Among 10 crystals of space group P6/mmm, the aim is to find one with a shear modulus of 45.36 GPa, within 8.00 GPa. The shear modulus is calculated with PBEsol in VASP, one candidate at a time. For each candidate, earlier calculations provide the mean nearest-neighbour distance. They are summarised below.

| candidate | mean nearest-neighbour distance (Å) |
|---|---|
| In2Ni3Ag | 2.5841 |
| LuB2 | 2.1062 |
| LiZnC12 | 1.6479 |
| HfNb3B8 | 2.0055 |
| SrZn5 | 2.7011 |
| NaHg2 | 3.0006 |
| In2Ni3Sb | 2.6003 |
| SrGa2Au3 | 2.7658 |
| Hf3AlB8 | 2.0071 |
| HfTa3B8 | 2.0001 |

In crystals of space group P6/mmm, the shear modulus and the mean nearest-neighbour distance have mostly varied in opposite directions in earlier results. The search relies on this tendency when choosing candidates. For the first candidate, SrZn5, the shear modulus is 36.73 GPa. The result is below the target. Moving to a smaller mean nearest-neighbour distance leads to In2Ni3Sb, whose mean nearest-neighbour distance is 2.6003 Å. The calculation gives 47.96 GPa. This crystal is therefore the one sought, and the search ends.